This search runs through 12 crystals with the rutile structure one at a time, calculating the heat capacity at 300 K with PBEsol in VASP 6.6.1, until one gives 21.7 J/(K·mol of atoms) within 0.3 J/(K·mol of atoms).

Each candidate has a mean nearest-neighbour distance from earlier calculations. These are listed below.

<table>
<tr><th>candidate</th><th>mean nearest-neighbour distance (Å)</th></tr>
<tr><td>IrO2</td><td>1.96</td></tr>
<tr><td>SiO2</td><td>1.77</td></tr>
<tr><td>RhO2</td><td>1.94</td></tr>
<tr><td>SnO2</td><td>2.07</td></tr>
<tr><td>MgF2</td><td>1.98</td></tr>
<tr><td>RuO2</td><td>1.93</td></tr>
<tr><td>OsO2</td><td>1.95</td></tr>
<tr><td>ZnF2</td><td>2.03</td></tr>
<tr><td>MgH2</td><td>1.92</td></tr>
<tr><td>Ti2N</td><td>2.06</td></tr>
<tr><td>GeO2</td><td>1.89</td></tr>
<tr><td>HfO2</td><td>2.08</td></tr>
</table>

Among crystals with the rutile structure, a larger mean nearest-neighbour distance has mostly gone with a higher heat capacity at 300 K in earlier results. The search uses this as a guide.

For RuO2, the first candidate, the heat capacity at 300 K is 18.4 J/(K·mol of atoms).

Below target, so the next candidate is ZnF2, with a larger mean nearest-neighbour distance of 2.03 Å. It gives 21.8 J/(K·mol of atoms).

This crystal is the one sought, and the search stops after two runs.